**Target transverse speed of sound among crystals that contain titanium**

The transverse speed of sound was to come to 2.036 km/s, within 0.100 km/s, for one of 13 crystals that contain titanium. The candidates were calculated singly with PET-OMat-S in UPET 0.3.1. For all candidates the mean atomic mass was known in advance:

```
candidate,mean atomic mass (u)
Zr2TiPdSi4 (Pm),56.13
TiTa2CN2 (P-6m2),74.97
ZrHfTi2N4 (P2/m),52.68
TiVW (Imma),94.22
Hf2Ti5N7 (C2/m),49.60
Ti3NbMn4 (C2/m),57.03
Ti4MoAs4C (P3m1),59.91
TiPt7Si5Ge3 (Pm),110.73
TiC (rock salt),29.94
ZrTiSiN (R3m),45.30
Ti2NbN3 (I4/mmm),38.44
Ti2MoN3 (Immm),38.95
TiPdTe4 (P-3m1),110.78
```

Among crystals that contain titanium, earlier results had shown that the transverse speed of sound was mostly lower where the mean atomic mass was higher. The candidates were picked with this in mind. For TiC, the first candidate, the transverse speed of sound came out as 5.747 km/s. The result was too high. Next came TiPdTe4, with a higher mean atomic mass of 110.78 u, which gave 1.321 km/s. Drawing a straight line through the last two results gave a mean atomic mass of about 97.72 u. TiVW, at 94.22 u, was closest among those left and gave 2.086 km/s. This crystal met the target within the tolerance, so the search ended here.